**Which of the crystals of space group R3 has the minimum direct gap we need**

Goal: find, among 10 crystals of space group R3, a crystal whose minimum direct gap is 2.68 eV give or take 0.20 eV. Method: HSE06, code: VASP 6.6.1, one crystal per run. Before these calculations, all structures had been relaxed with PBE. Below is the mean atomic mass of each candidate, known before the search starts.

```
candidate,mean atomic mass (u)
HfMn2SnO6,50
Ru4Si3Ge,70
BaSc2SnO6,44
Al3InO6,29
ScAl3O6,22
CaSc2TiO6,27
Mg2HfSiO6,35
LaSc3O6,37
LaScBi2O6,70
GaIn3O6,51
```

Earlier results tell us that for crystals of space group R3, the minimum direct gap is mostly smaller when the mean atomic mass is higher. That guides the choice here.

For CaSc2TiO6, the first candidate, the minimum direct gap is 5.09 eV. That is too high, so next we take a crystal with a higher mean atomic mass: HfMn2SnO6, whose mean atomic mass is 50 u. It gives 3.36 eV. To bring the value down we choose a higher mean atomic mass: GaIn3O6 has 51 u and gives 2.77 eV. This is within the tolerance, so the search ends with this crystal after three runs.